The biaxial strain in the (10-10) plane is varied until the minimum direct gap of SiBPN4 (R3) lies within 0.020 eV of 4.267 eV. The minimum direct gap is obtained with PBEsol+D3 in SIESTA. Only the settings 0, +1.5, +3 and +4.5 % are available for calculation.

Starting at 0 %, the result is 4.422 eV. A value that is too high at the end of the range leaves only one direction open. This was the case for the first run. The next run used +3 %. The calculation gave 4.174 eV. Drawing a straight line through the last two runs gives about +1.9 %. At +1.5 %, the nearest available setting, the result is 4.279 eV. The deviation from 4.267 eV is within the tolerance. In total, the search took three runs.